Here the question is at what share of Ga replaced by Al the lattice parameter c of Ga2O3 (R-3c) comes to 13.446 Å within 0.020 Å, and it is answered by PBEsol calculations run in VASP 6.6.1. Runs are restricted to 0, 25, 50, 75 and 100 %.

The search begins at 100 %, where the result is 13.014 Å. Here the opening run sat at a limit of the range and came out too low. The search therefore turns to the remaining side, where 75 % gives 13.121 Å.

Since the previous step helped but fell short, 25 % is tried next and gives 13.343 Å. Joining the last two runs by a straight line gives an estimate of about 2 %, and the closest setting that can be used, 0 %, gives 13.459 Å. This lies within the tolerance, so the search ends here.